# An elastic constant C11 to order: picking from crystals that contain aluminium

To find which of 13 crystals that contain aluminium reaches an elastic constant C11 of 343 GPa, to within 10 GPa, the candidates go through PBEsol calculations in the unnamed plane-wave code one at a time.

The following table lists the mean nearest-neighbour distance of the candidates, known from earlier calculations.

```
candidate            mean nearest-neighbour distance (Å)
TiNbAl2 (I-4m2)                                     2.72
TaAlC2 (P4/mmm)                                     2.18
AlWMoC (P3m1)                                       2.31
AlGa2In2As5 (R3m)                                   2.49
Al6GaBAs8 (P3m1)                                    2.38
Al2PtMo (P4/mmm)                                    2.67
AlInCdO4 (R3m)                                      1.99
TiAlIrW (F-43m)                                     2.66
Ti5Al4Cu (P4/mmm)                                   2.75
AlGa2Co2 (P-3m1)                                    2.40
SrAl2 (cubic Laves)                                 3.06
AlAg2 (I4/mmm)                                      2.71
ScAlGaInO6 (R3)                                     1.95
```

Among crystals that contain aluminium, a larger mean nearest-neighbour distance has mostly gone with a lower elastic constant C11 in earlier results, and the search uses this to pick candidates.

The search starts with SrAl2, whose elastic constant C11 turns out to be 101 GPa. The result is too low. Aiming higher, we pick a candidate with a smaller mean nearest-neighbour distance, namely Al6GaBAs8 with 2.38 Å, and obtain 128 GPa. Since the result is too low, the search turns to ScAlGaInO6, whose mean nearest-neighbour distance is smaller at 1.95 Å. Its result is 345 GPa. That is close enough to the target to end the search, after three runs, with this crystal.